Which of 11 crystals of two elements has a refractive index of 1.48, within 0.03? I calculate the refractive index with PBEsol in VASP 6.6.1, one candidate at a time.

Before starting, I list the band gap of the candidates, which earlier calculations have already provided.

```
candidate,band gap (eV)
ZnF2 (rutile),3.4
SnF2 (P4_12_12),3.1
NaI (CsCl type),2.3
SiO2 (Ama2),5.7
HfO2 (P3_221),4.5
LaCl3 (P6_3/m),4.0
BeSe (zinc blende),2.5
TiO2 (P6_222),3.4
AlS (Pnnm),1.8
KCl (CsCl type),4.9
B6Sb (R-3m),2.0
```

I choose the candidates using a trend from earlier results: among crystals of two elements, the refractive index is mostly lower where the band gap is larger.

My first calculation is for KCl, which gives 1.64. I need a lower value, so I go to a crystal with a larger band gap. For SiO2, with 5.7 eV, I get 1.48. This is the crystal I was looking for, so the search ends after two runs.